Here we search for the strain along [0001] under uniaxial stress that brings the mean nearest-neighbour distance of Ga4InSbP4 (R3m) to 2.3948 Å within 0.0008 Å, using PET-OMAD-S in UPET. Our choice is restricted to -1, -0.5, 0, +0.5 and +1 %, because these are the only settings at which a run can be done.

The starting run at 0 % comes out at 2.3981 Å. At this point the value is too high. Recall that stretching a crystal usually moves its atoms apart. Following this, we move to -0.5 %, which gives 2.3946 Å. This matches the target of 2.3948 Å within the tolerance, so the search stops after two runs. To hit 2.3948 Å exactly, interpolation between the runs suggests about -0.471 %.